Using MACE-MPA-0 in MACE, the longitudinal speed of sound of 12 crystals of space group P2/m that contain sulfur is calculated one candidate at a time until one lies within 0.060 km/s of 4.472 km/s. For each candidate, the mean nearest-neighbour distance from earlier calculations is given in the table.

\begin{tabular}{lr}
\hline
candidate & mean nearest-neighbour distance (Å) \\
\hline
Pb8TeSe6S & 3.10 \\
Mg3Sn3Se2S4 & 2.69 \\
Ge2Sn4Se3S3 & 2.88 \\
Cd2Sn4Se3S3 & 2.87 \\
Pb4TeSeSO & 2.75 \\
NaV2S4 & 2.44 \\
KYSO & 2.58 \\
PdPtS2 & 2.34 \\
AlCdS2Cl & 2.47 \\
Pb4TeSeS2 & 3.06 \\
Zn4Te2SeS & 2.69 \\
NaFe2S4 & 2.35 \\
\hline
\end{tabular}

For crystals of space group P2/m that contain sulfur, earlier results indicate that the longitudinal speed of sound is mostly lower where the mean nearest-neighbour distance is larger. The choice of candidates follows this.

We start with NaV2S4, which gives 4.402 km/s. Being below the target, this calls for a smaller mean nearest-neighbour distance. NaFe2S4, at 2.35 Å, gives 4.431 km/s. This result lies within the tolerance, so this crystal is the one looked for.